In search of the right biaxial strain in the (0001) plane: the mean nearest-neighbour distance of InSb (wurtzite)

At which biaxial strain in the (0001) plane does the mean nearest-neighbour distance of InSb (wurtzite) reach 2.8399 Å, within 0.0030 Å? Calculations with TPSS in VASP 6.6.1 are used to answer this question. Within this study, a crystal can be computed at -2, -1, 0, +1 and +2 % only.

An initial run is made at 0 %, and it gives 2.8564 Å. It is well established that stretching a crystal usually moves its atoms apart. As the current result was too high, the setting -2 % was the sensible next choice, and it returned 2.8233 Å. A straight line through the last two runs reaches the target at about -1.0 %. The nearest available setting is -1 %, which gives 2.8394 Å. That is close enough to the target of 2.8399 Å, so the search stops after three runs.